Task: find the strain along [010] under uniaxial stress at which the minimum direct gap of BaSrHfSnO6 (Pmmm) reaches 4.26 eV, within 0.01 eV. Each trial is an r2SCAN+SOC calculation in the unnamed code. For this exercise, the available settings are limited to -1.6, -0.8, 0, +0.8 and +1.6 %.

The search begins at -0.8 %, which gives 4.41 eV. This is too high, and a single run does not show which way to go, so a second run is made at -1.6 %. It gives 4.44 eV. The last step went the wrong way, so the next run is at 0 %, on the other side. It gives 4.36 eV. Taking a straight line through the last two points, the target falls at about +2.00 %. Running at the nearest setting, +1.6 %, gives 4.24 eV. The runs at 0 % and +1.6 % bracket the target. Between them, at +0.8 %, the result is 4.30 eV. No setting meets the tolerance. The target of 4.26 eV lies between the results for +0.8 % and +1.6 %, two neighbouring settings, but neither is close enough. The closer one is +1.6 %, with 4.24 eV. A straight line between the two results reaches 4.26 eV at about +1.33 %.